A crystal with the target longitudinal speed of sound among crystals of two elements

I looked for a crystal among 10 crystals of two elements whose longitudinal speed of sound is 3.258 km/s, allowing 0.100 km/s either way, using MACE-MPA-0 in MACE on one candidate at a time.

The mean atomic mass is already known for every candidate and is listed below.

| candidate | mean atomic mass (u) |
|---|---|
| V7Rh (Im-3m) | 57.44 |
| CoCu (R-3m) | 61.24 |
| La3Sn (Cu3Au type) | 133.86 |
| TaCu (WC type) | 122.25 |
| Cu5W (R-3c) | 83.60 |
| NiW (P4/mmm) | 121.27 |
| BN (zinc blende) | 12.41 |
| HgO (wurtzite) | 108.29 |
| HgSe (wurtzite) | 139.78 |
| YHg (CsCl type) | 144.75 |

Among crystals of two elements, a higher mean atomic mass has mostly gone with a lower longitudinal speed of sound in earlier results, so I let that guide which candidate to try.

1. For BN, the first candidate, I get 14.881 km/s.
2. To bring the value down I go to a higher mean atomic mass: YHg at 144.75 u gives 3.189 km/s.

This crystal meets the target within the tolerance, and I stopped after two runs.